# Searching films with (11-20) faces for a wanted ionisation energy

This search covers 14 films with (11-20) faces. The goal is an ionisation energy of 5.85 eV, within 0.08 eV. Candidates are calculated one at a time with PBEsol in Quantum ESPRESSO.

For each candidate, the band gap is already known from previous calculations. The table collects them.

```
candidate          crystal structure             film  band gap (eV)
BaCaF4(11-20)                   R-3m           10.3 Å           5.50
InAgO2(11-20)                   R-3m            6.6 Å           0.54
Y2ScGaN4(11-20)                  R3m            8.2 Å           0.63
GaTlAsP(11-20)                  P3m1            6.1 Å           0.44
Al2O3(11-20)                    R-3c            4.8 Å           2.99
Ca3SeS2(11-20)                 P-6m2            6.0 Å           1.85
Si3Ge2Sn(11-20)                 P3m1  6.0 Å, H-capped           1.39
Al3In2P5(11-20)                  R3m            4.0 Å           1.99
Zn5Te4Se(11-20)                  R3m            4.2 Å           2.40
Cd5Te2SeS2(11-20)                R3m            4.3 Å           1.97
SrGeTeO6(11-20)                 P312            5.1 Å           1.98
Mg3ZnS4(11-20)                  R-3m            7.3 Å           1.69
AlInO3(11-20)                    R3m            4.9 Å           1.23
CdO(11-20)                  wurtzite            5.4 Å           0.86
```

Among films with (11-20) faces, a larger band gap mostly goes with a higher ionisation energy. This is known from earlier results. It guides the choice of candidates.

1. We begin with Y2ScGaN4(11-20), which gives 3.18 eV.
2. The result is below the target. The next candidate should have a larger band gap. We take BaCaF4(11-20), whose band gap is 5.50 eV. It gives 6.36 eV.
3. This is too high. So we pick a crystal with a smaller band gap: Al2O3(11-20), with 2.99 eV. It gives 6.74 eV.
4. Here the rule of thumb does not hold. The result for Al2O3(11-20) went the wrong way. The band gap is not the only thing that counts. We try further candidates. We are above the target. Next is Mg3ZnS4(11-20), with a smaller band gap of 1.69 eV. Its result is 5.30 eV.
5. A straight line through the last two results puts the target at a band gap of about 2.19 eV. Of the remaining candidates, Al3In2P5(11-20) comes nearest, with 1.99 eV. It gives 5.77 eV.

The value agrees with 5.85 eV within the tolerance. So this crystal is the one we wanted.